Take 9 films with (100) faces. We're looking for a work function of 6.2 eV, to within 0.1 eV. We compute one candidate at a time, with PBE in the unnamed code. First, the mean nearest-neighbour distance of each candidate. These come from earlier calculations.

| candidate | crystal structure | film | mean nearest-neighbour distance (Å) |
|---|---|---|---|
| NiRu2Si6(100) | Immm | 7.7 Å | 2.3421 |
| Nb3Re4Mo11(100) | – | 8 Å, Re at the surface | 2.5690 |
| Ta2AsP(100) | Imm2 | 10.1 Å | 2.5083 |
| ZrTiSi3Ge(100) | C2 | 4.4 Å | 2.5060 |
| TiRuO4(100) | P-42_1m | 4.7 Å | 1.8372 |
| Cu3SbSe4(100) | I-42m | 14.3 Å | 2.4165 |
| NbMnGe4(100) | C2/m | 4.2 Å | 2.6471 |
| LaIrGe3(100) | I4mm | 11.2 Å | 2.5988 |
| Pt6Si3GeSn2(100) | – | 8 Å, Sn at the surface | 2.4910 |

Earlier results for films with (100) faces show a pattern. Those with a larger mean nearest-neighbour distance mostly have a smaller work function. We use that to pick the next candidate.

We start with Pt6Si3GeSn2(100). Its work function comes out at 4.3 eV.

Too low. So next we want a smaller mean nearest-neighbour distance. That's NiRu2Si6(100), at 2.3421 Å. It gives 4.9 eV.

That's below the target. We go for a smaller mean nearest-neighbour distance: TiRuO4(100), with 1.8372 Å. Result: 6.2 eV.

That is within the tolerance of the target. So we have found it, after three runs.